The task is to find, among 11 crystals that contain sulfur, a crystal whose effective electron mass is 0.128 mₑ, within 0.020 mₑ. Each candidate is calculated in turn with r2SCAN as implemented in VASP.

The table below lists the minimum direct gap of the candidates, as obtained in earlier calculations.

\begin{tabular}{lrr}
\hline
candidate & structure & minimum direct gap (eV) \\
\hline
Cd3SeS2 & P3m1 & 1.2 \\
NaLuSeS & I4\_1md & 2.3 \\
Mg3ZnCd2Se3S3 & Cm & 2.3 \\
GaInCdS4 & P222 & 2.0 \\
AlGaAg2S4 & I-42m & 1.5 \\
ZnPbTeS & R3m & 1.6 \\
AlAuSeS & Cc & 2.3 \\
LaSO & Cmce & 2.4 \\
InS & Pnnm & 2.2 \\
MgCd2Hg3S6 & P3m1 & 0.6 \\
AgHgPS3 & Cc & 1.6 \\
\hline
\end{tabular}

Earlier results for crystals that contain sulfur show that those with a larger minimum direct gap mostly have a larger effective electron mass. This tendency guides the choice among the candidates.

The first candidate is LaSO, with an effective electron mass of 0.666 mₑ. The result lies above the target. Moving to a smaller minimum direct gap, we calculate MgCd2Hg3S6 (minimum direct gap 0.6 eV) and find 0.088 mₑ. The value falls short of the target, so we turn to a larger minimum direct gap and calculate Cd3SeS2 (1.2 eV), which yields 0.131 mₑ. This crystal is therefore the one that was sought, and the search ends after three runs.